**Tuning the maximum zone-centre phonon frequency without LO shift of InBP2 (P-4m2) through the biaxial strain in the (001) plane**

For InBP2 (P-4m2), the aim is a maximum zone-centre phonon frequency without LO shift of 629.7 cm⁻¹, within 1.0 cm⁻¹, and the quantity to be varied is the biaxial strain in the (001) plane. The calculations were carried out at the PBE level in GPAW. Calculations are, however, available only at 0, +1, +2 and +3 %, so the answer must be drawn from these settings alone.

Starting at +1 %, one obtains 623.1 cm⁻¹. This is too low, and a single run does not show in which direction to proceed, so a second run is made at 0 %. It gives 630.0 cm⁻¹. This falls within the tolerance, and the search concludes after two runs.